# Locating the biaxial strain in the (001) plane at which Na2GeO3 (Cmc2_1) attains a given band gap

We seek the biaxial strain in the (001) plane at which the band gap of Na2GeO3 (Cmc2_1) equals 3.60 eV to within 0.01 eV. The calculations use r2SCAN+D3(BJ) as implemented in GPAW. The calculations start from structures that had been relaxed with PBEsol. Runs are limited to 0, +0.75, +1.5 and +2.25 %, and no intermediate settings are available.

The initial calculation at 0 % yields 3.69 eV. A value that is too high at the outermost setting leaves only one direction for the search. The next run therefore used +0.75 %, and the value obtained was 3.66 eV.

A straight line through the last two runs reaches the target at about +2.25 %. The nearest available setting is +2.25 %, which gives 3.60 eV. This lies within the tolerance, and the search is complete after three runs in total.